Among 11 crystals that contain lutetium, we want the one that reaches a minimum direct gap of 4.0 eV, within 0.1 eV. We compute the minimum direct gap with revPBE in SIESTA, one crystal after another. The structures we start from come out of an earlier relaxation with PBE, not with the method used here.

We already know the mean atomic mass of every candidate, so we list it here:

```json
[
  {"candidate": "LaLuO3", "structure": "R-3c", "mean atomic mass (u)": 72.4},
  {"candidate": "LuYTa2O8", "structure": "C2", "mean atomic mass (u)": 62.8},
  {"candidate": "LuYV2O8", "structure": "I-4m2", "mean atomic mass (u)": 41.1},
  {"candidate": "La2LuAlO6", "structure": "P3m1", "mean atomic mass (u)": 57.6},
  {"candidate": "LuAl2BiO6", "structure": "P4/mmm", "mean atomic mass (u)": 53.4},
  {"candidate": "LaLuAl2O6", "structure": "P-3m1", "mean atomic mass (u)": 46.4},
  {"candidate": "LaLuO3", "structure": "P3m1", "mean atomic mass (u)": 72.4},
  {"candidate": "LuF3", "structure": "P-3m1", "mean atomic mass (u)": 58.0},
  {"candidate": "LuScO3", "structure": "R-3c", "mean atomic mass (u)": 53.6},
  {"candidate": "LuYO3", "structure": "R-3c", "mean atomic mass (u)": 62.4},
  {"candidate": "La2LuScO6", "structure": "P3m1", "mean atomic mass (u)": 59.4}
]
```

Among crystals that contain lutetium, a higher mean atomic mass mostly goes with a larger minimum direct gap, judging by earlier results. That guides our choice here.

We begin with La2LuScO6 and get 3.7 eV. Since we're below the target, we try LuYO3, with its higher mean atomic mass of 62.4 u. It gives 3.2 eV. The result for LuYO3 moves away from the target, against the rule of thumb, so mean atomic mass is not all that matters. We keep searching. Since we're below the target, we try LaLuO3 (R-3c), with its higher mean atomic mass of 72.4 u. It gives 4.0 eV. So this is the crystal we are looking for, and we stop after three runs.